For 16 crystals that contain calcium, the Debye temperature is not yet known. The crystal that reaches 218.60 K, within 20.00 K, is located by calculating the candidates successively with PBEsol in the unnamed plane-wave code. The mean atomic mass is already known for each candidate and is listed below:

```
candidate            mean atomic mass (u)
CaMg2Hg3O6 (C2/m)                   65.54
Ca2LiMg2B3N6 (Fmmm)                 18.01
Ba2CaTi3O9 (Cmmm)                   40.16
CaMg2As2 (P-3m1)                    47.71
BaCaTi2O6 (Fm-3m)                   36.91
BaSrCa2Sb2O (I4mm)                  80.66
SrCaMg4Sb4 (P2/m)                   71.20
CaTeO4 (Cmcm)                       38.61
CaHgSO (P6_3mc)                     72.18
Ca3La3CdPb (R-3m)                  107.07
CaMg2Bi2 (P-3m1)                   101.33
Ca2LiReO6 (Fm-3m)                   36.93
CaIr2O6 (P-31m)                     57.83
CaZnO2 (R-3m)                       34.36
Ca2AuBrO2 (R-3m)                    64.84
Ca3LiMgB3N6 (R-3m)                  19.14
```

Among crystals that contain calcium, a higher mean atomic mass has generally gone together with a lower Debye temperature in earlier results, and the search makes use of this.

1. For Ba2CaTi3O9, the first candidate, the calculation yields 626.81 K.
2. As the result exceeds the target, the next candidate should have a higher mean atomic mass. CaMg2Bi2, with 101.33 u, gives 218.66 K.

Since this result is within the tolerance, the crystal in question is the one looked for.